# In2AsP (P-4m2): the biaxial strain in the (001) plane that gives a chosen mean nearest-neighbour distance

For In2AsP (P-4m2), the biaxial strain in the (001) plane is sought at which the mean nearest-neighbour distance equals 2.577 Å to within 0.001 Å. The runs use LDA in CP2K. Calculations can be done at 0, +0.75, +1.5 and +2.25 % and at no other setting.

Starting at 0 %, the result is 2.560 Å. It is known that stretching a crystal usually moves its atoms apart. With the current value too low, the search continues at +0.75 %, which yields 2.565 Å.

A straight line through the last two runs reaches the target at about +2.55 %. The nearest setting available is +2.25 %, which gives 2.577 Å. The result lies close enough to 2.577 Å, so the search stops after three runs.

The table below lists every run described above, in the order in which it was made.

| strain (%) | mean nearest-neighbour distance (Å) |
|---|---|
| 0 | 2.560 |
| 0.75 | 2.565 |
| 2.25 | 2.577 |